The question is which pressure brings the Poisson's ratio of NiSi2 (fluorite) to 0.364, within 0.001. Calculations with PBEsol in VASP 6.6.1 answer it. The available settings are 0, 4, 8, 12 and 16 GPa. No others can be run.

At 8 GPa, the first result is 0.367.

Too high. A probe at 12 GPa is needed to find the direction. It yields 0.373.

That step led away from the target. A run on the other side, at 0 GPa, gives 0.352.

One result is above the target, the other below: at 0 GPa and 8 GPa. The next run, at 4 GPa, lies between them. It yields 0.360.

The results for 4 GPa and 8 GPa straddle 0.364. These settings are neighbours. Neither result is close enough. 8 GPa gives the nearest value, 0.367. A straight line between the two results meets the target near 6.3 GPa.